To find which of 9 crystals that contain tellurium reaches a mean nearest-neighbour distance of 2.592 Å (within 0.020 Å), I calculated candidates one after the other using PBE+D3(BJ) in GPAW.

The table gives the mean atomic mass, known beforehand, for each candidate.

```
candidate,mean atomic mass (u)
ZrGeTe (P4/nmm),97
BiTeI (P6_3mc),154
As4Te3S3 (P2/m),78
HgTe (zinc blende),164
ZrVTe2Se2 (Pm),93
Cd2TeSe (R3m),108
NbMo3Te4Se4 (P3m1),101
ZrHfTeO3 (Pmm2),74
V2Pt2TeS7 (P3m1),70
```

To choose, I relied on what earlier results show for crystals that contain tellurium: where the mean atomic mass is higher, the mean nearest-neighbour distance is mostly larger too.

1. BiTeI came first and gave 3.117 Å.
2. Too high, so I picked ZrVTe2Se2, whose mean atomic mass of 93 u is lower. Its result was 2.618 Å.
3. With the result too high, As4Te3S3 came next because of its lower mean atomic mass (78 u). It gave 2.583 Å.

That matches the target of 2.592 Å, so the search among the crystals ended here after three runs.